Finding the right strain along [001] under uniaxial stress for the transverse strain of WMo3 (P2/m)

At what strain along [001] under uniaxial stress does the transverse strain of WMo3 (P2/m) reach 0.54 %, within 0.08 %? Calculations with PBEsol in VASP 6.6.1 answer the question. Runs were possible at a fixed set of values, namely -2.4, -1.2, +1.2 and +2.4 %.

At −2.4 %, the first calculation yields 0.74 %. So far the value is too high. Physics tells us that a crystal that is stretched in one direction usually shrinks across it. That points the search toward −1.2 %. The run there gives 0.36 %. Here the search comes up empty. The target of 0.54 % falls between the results of the neighbouring settings −2.4 % and −1.2 %. Neither one is close enough. −1.2 % comes nearest, with 0.36 %. Interpolating in a straight line suggests the target would be reached at about −1.8 %.